Screening of crystals of four elements for a target bulk modulus

Which of 10 crystals of four elements has a bulk modulus of 39.56 GPa within 4.00 GPa? To answer this, candidates were calculated one after another using MACE-MPA-0+D3(BJ) as implemented in MACE.

For reference, the values of volume per atom obtained in earlier calculations are summarised below for all candidates.

| candidate | structure | volume per atom (Å³) |
|---|---|---|
| TiPbSeO2 | P4/mmm | 16.2 |
| Ba2InSbO6 | P4/mmm | 14.7 |
| ZrHf4Ti3S16 | P-3m1 | 20.8 |
| CsCdAs3O6 | R3 | 20.3 |
| Na2Al2SeS3 | C2 | 22.5 |
| InCuI2Br2 | P2/m | 29.6 |
| Ga5InAs3P3 | Pm | 22.4 |
| Sc2Zn2CdO6 | R3m | 13.0 |
| Ga8Te2Se3S3 | P3m1 | 25.0 |
| Mg6TeSeO12 | R-3 | 10.8 |

Earlier results for crystals of four elements show that those with a larger volume per atom mostly have a lower bulk modulus, and this trend was used to guide the choice of candidates.

The first calculation, for InCuI2Br2, yields a bulk modulus of 17.09 GPa. As the result falls short of the target, we turned to Ga8Te2Se3S3, whose volume per atom is smaller (25.0 Å³). The calculated value is 33.86 GPa. From the last two results, a linear estimate gives a volume per atom of approximately 23.4 Å³. Among the candidates not yet calculated, Na2Al2SeS3 (22.5 Å³) is nearest, and its value is 37.07 GPa. This crystal meets the requirement, and no further candidates were examined.